The formation energy across crystals that contain titanium and the search for a desired value

Which of 13 crystals that contain titanium attains a formation energy of -0.838 eV/atom, within a tolerance of 0.070 eV/atom? Candidates are calculated in turn, at the r2SCAN level in GPAW 26.7.0. From earlier work, the mean nearest-neighbour distance is available for each of the candidates, and is collected in the following table.

\begin{tabular}{lrr}
\hline
candidate & structure & mean nearest-neighbour distance (Å) \\
\hline
ZrTiO4 & P2\_1 & 1.986 \\
TiAlPt4 & F-43m & 2.745 \\
Ti2Mo2Si5Ge3 & Amm2 & 2.634 \\
Rb2TiCl6 & Fm-3m & 2.613 \\
TiPtSiGe & Pmn2\_1 & 2.512 \\
Ti3Co3Si2Pb & P-62m & 2.386 \\
Hf2TiNbSi8 & Pmm2 & 2.534 \\
TiCoBi & half-Heusler & 2.592 \\
Ti2AlW2C3 & P3m1 & 2.209 \\
Ti5NbN6 & P-3m1 & 2.125 \\
TiMoSe4 & Imma & 2.552 \\
Zr2HfTiSi8 & Cm & 2.540 \\
Ti3Mo3C2N4 & P3m1 & 2.145 \\
\hline
\end{tabular}

Which candidate to try is decided with reference to crystals that contain titanium, for which earlier work shows that a larger mean nearest-neighbour distance is mostly accompanied by a higher formation energy. We begin with Ti2Mo2Si5Ge3, which gives -0.295 eV/atom. This is too high, so a crystal with a smaller mean nearest-neighbour distance is taken next: TiPtSiGe, whose mean nearest-neighbour distance is 2.512 Å. It gives -0.462 eV/atom. The two most recent results, taken as lying on a straight line, indicate a mean nearest-neighbour distance of approximately 2.237 Å. Ti2AlW2C3, with 2.209 Å, is closest to this and yields -0.506 eV/atom. To lower the result, a candidate with a smaller mean nearest-neighbour distance is needed, and Ti5NbN6 (2.125 Å) is calculated next, giving -1.792 eV/atom. Of the candidates not yet calculated, Ti3Mo3C2N4, with a mean nearest-neighbour distance of 2.145 Å, lies nearest to the linear estimate of 2.187 Å. It gives -0.877 eV/atom. The target of -0.838 eV/atom is matched to within the tolerance, and the search among the crystals stops here.